Target: a minimum direct gap of 0.864 eV, within 0.040 eV. Candidates: 12 crystals that contain phosphorus. Method: PBE in Quantum ESPRESSO, one candidate per run. Candidates, with their mean atomic mass as already known:

```
candidate         mean atomic mass (u)
AlGa3As3P (Cm)                      61
Al3Ga2As4P (R3m)                    55
Ga2InP3 (P3m1)                      58
SiP2O7 (P6_3/m)                     20
AlGaSbP (Pmm2)                      62
Al4Ga3As6P (Cm)                     57
YGaP2 (P-4m2)                       55
In4B3P7 (Cm)                        51
Al2GaBP4 (Pm)                       32
Al5SbAs3P3 (Cm)                     48
AlBP2 (R3m)                         25
LiP5 (Pna2_1)                       27
```

Previous results on crystals that contain phosphorus indicate that the minimum direct gap is mostly smaller when the mean atomic mass is higher. This trend directs the search. For LiP5, the first candidate, the minimum direct gap is 1.266 eV. The value is too high. The candidate Al2GaBP4 has a higher mean atomic mass, 32 u, and its result is 0.843 eV. This matches 0.864 eV within the tolerance. The search ends here.